At which thickness of a film with (110) faces does the minimum direct gap of CsI (CsCl type) come to 5.156 eV, within 0.005 eV? We answered this with PBE0@PBE calculations in GPAW. Structural relaxation had been done with PBEsol before these calculations. Only 9.6, 12.7, 15.9 and 19.1 Å are available as settings for the runs.

Starting at 9.6 Å, we obtain 5.051 eV.

The first run, at one end of the range of settings, gave a value below the target. All remaining settings lay on one side of it. We therefore ran 12.7 Å next, which gave 5.158 eV. This lies within the tolerance, which ends the search after two runs.